The volume per atom of Ti4Al2CN (P-3m1) should come to 13.64 Å³, within 0.01 Å³. Runs with PBE in CP2K 2026.2 search for the biaxial strain in the (0001) plane that gives it. Calculations can be done at -1.5, -1, -0.5 and 0 % and at no other settings.

First run at -0.5 %: 13.55 Å³.
The current result is too low. This points to 0 %, because stretching a crystal usually gives it more volume, and the run at 0 % gives 13.64 Å³.
This is within tolerance of the target, so the search ends.